**Finding the strain along [0001] under uniaxial stress at which MnGeO3 (R-3) reaches a target band gap**

I looked for the strain along [0001] under uniaxial stress that brings the band gap of MnGeO3 (R-3) to 0.894 eV, within 0.008 eV, using LDA in GPAW and trying one setting after another. I should add that the structures used here had already been relaxed with r2SCAN. I should add that I can only run the calculations at -3.6, -2.4, -1.2 and 0 % and at nothing in between.

At 0 %, the first calculation came out at 0.942 eV. With the first run at the very end of the range and its value too high, there was just one direction left to go. −2.4 % came next and gave 0.843 eV. The last two runs, joined by a straight line, point to about −1.2 %. I ran the nearest setting available, −1.2 %, which came out at 0.896 eV. Since this lies within the tolerance, the search was complete after three runs.

All of the runs described so far are listed below, from first to last.

\begin{tabular}{lr}
\hline
strain (\%) & band gap (eV) \\
\hline
0 & 0.942 \\
-2.4 & 0.843 \\
-1.2 & 0.896 \\
\hline
\end{tabular}